The aim here is to find which of 12 crystals of four elements has a formation energy of -0.538 eV/atom within 0.100 eV/atom, calculating the formation energy with r2SCAN in VASP for one candidate at a time. The table below lists the mean nearest-neighbour distance of each candidate, as known from earlier calculations.

\begin{tabular}{lrr}
\hline
candidate & structure & mean nearest-neighbour distance (Å) \\
\hline
Hf2TaIrO8 & Cmm2 & 2.0154 \\
FeCo3Ni4B4 & Amm2 & 2.0834 \\
ZnCu2SiTe4 & I-42m & 2.5704 \\
Cs2SeBrF6 & Fm-3m & 2.3068 \\
Al2CdSnO6 & P-6m2 & 1.9902 \\
SiGe2SnO8 & P-1 & 1.8410 \\
Al2GaB3Sb6 & P3m1 & 2.4110 \\
PdPt3Si2Ge2 & Pm & 2.4517 \\
In5SbAsP3 & R3m & 2.5971 \\
La2TiS2N2 & P-6m2 & 2.4243 \\
YSc4Al2N7 & Cm & 2.0936 \\
Ba2SrTi3O9 & Amm2 & 2.0753 \\
\hline
\end{tabular}

Since earlier results for crystals of four elements mostly pair a larger mean nearest-neighbour distance with a higher formation energy, candidates were chosen with this in mind.

For ZnCu2SiTe4, the first candidate, the calculated formation energy is -0.234 eV/atom. To bring the value down, the search moves to a smaller mean nearest-neighbour distance and takes PdPt3Si2Ge2 (2.4517 Å), which gives -0.562 eV/atom. This is the crystal that was sought, and the search ends here.